We search 12 crystals that contain indium for a volume per atom of 11.6 Å³ within 0.7 Å³, running SevenNet-l3i5 in SevenNet 0.13.0 for one candidate after another. The mean atomic mass of each candidate is already known:

```
candidate      structure  mean atomic mass (u)
YSc2In2N5             Cm                    48
YInP2             P4/mmm                    66
Ga2InAs3              Cm                    80
In2O3               Pbcn                    56
AlInO3          P6_3/mmc                    38
Sc3InN4             C2/m                    38
Ga2InAsP2             Cm                    65
AlInCu2S4            I-4                    50
ScInSe3             R-3c                    79
Al2GaInSb2As2       Fmm2                    79
Al3Ga2InSb6           Cm                    89
Ga2InBAs4             Pm                    71
```

In earlier results for crystals that contain indium, the volume per atom is mostly larger where the mean atomic mass is higher. The search relies on this within these crystals.

For Ga2InAs3, the first candidate, the calculated volume per atom is 25.7 Å³. The result is above the target. We move to a lower mean atomic mass and try YSc2In2N5 (48 u), which gives 12.9 Å³. Too high. The next candidate, AlInO3, has a lower mean atomic mass of 38 u and gives 11.3 Å³. The search therefore ends here, with this crystal as the one sought.